We have 15 crystals that contain aluminium. We want one with a maximum zone-centre phonon frequency without LO shift of 226.23 cm⁻¹, give or take 20.00 cm⁻¹. Each candidate is calculated in turn, using PBEsol in VASP. Earlier calculations give the bulk modulus of each candidate. They are listed below.

```
candidate      structure  bulk modulus (GPa)
Al2PN               R-3m               150.4
Al3Ag             P4/mmm                92.9
AlIn2As3           P-3m1                76.0
Li2AlAg            F-43m                55.6
ZnAlCo      half-Heusler               120.6
AlInTe2           I4/mcm                29.1
ScAlSb2           P4/mmm                67.1
AlGaBAs3            P3m1                82.4
GaAlAs2           Pmc2_1                71.0
HfAlC2             P-6m2               170.5
Lu2ScAlO6         P4/mmm               196.0
TiAl2Ir            I-4m2               175.7
ScAl2In3N6          C2/m               208.7
AlIn2N3             P3m1               151.6
Al2GaP3            I-4m2                86.2
```

In earlier results for crystals that contain aluminium, bulk modulus and maximum zone-centre phonon frequency without LO shift mostly rise together. So we pick candidates by their bulk modulus.

The first candidate is Al3Ag. Its maximum zone-centre phonon frequency without LO shift comes out at 292.05 cm⁻¹.

Since the value exceeds the target, the next candidate should have a lower bulk modulus. This is AlIn2As3, at 76.0 GPa, which yields 228.25 cm⁻¹.

That is our crystal. In total we made two runs.